This section describes a search among 15 crystals of three elements for an effective electron mass of 0.301 mₑ (tolerance 0.030 mₑ). Candidates were calculated sequentially with WC in PySCF. Prior to these calculations, the geometries were optimised with PBEsol.

The minimum direct gap of each candidate, as known from earlier calculations, is listed in the table below.

| candidate | structure | minimum direct gap (eV) |
|---|---|---|
| Al3Sb2As | P3m1 | 0.4 |
| Sc3AlN4 | P-43m | 2.4 |
| Ga3AlN4 | P-43m | 2.3 |
| LaNiSb | half-Heusler | 0.8 |
| ZrPtGe | half-Heusler | 1.9 |
| Si4SnC5 | P3m1 | 2.4 |
| Al2AsP | R3m | 2.1 |
| Tl3AsS3 | R3m | 0.6 |
| LaPtSb | half-Heusler | 0.4 |
| Al2SbAs | P-4m2 | 0.6 |
| Cd2SeS | P-4m2 | 0.6 |
| GaAl3N4 | P-43m | 3.3 |
| Zn2TeSe | P3m1 | 0.4 |
| AlIn3N4 | P-43m | 0.5 |
| HfPtGe | half-Heusler | 1.4 |

Earlier results for crystals of three elements show that those with a larger minimum direct gap mostly have a larger effective electron mass, and this trend was used to guide the choice of candidates.

Starting with AlIn3N4, the calculated effective electron mass is 0.073 mₑ. This is too low, so a crystal with a larger minimum direct gap was chosen next: HfPtGe, with a minimum direct gap of 1.4 eV. It gives 0.940 mₑ. Being above the target, this result points to a smaller minimum direct gap. Tl3AsS3, with 0.6 eV, was therefore calculated next and gives 0.298 mₑ. This crystal meets the requirement, and no further candidates were examined.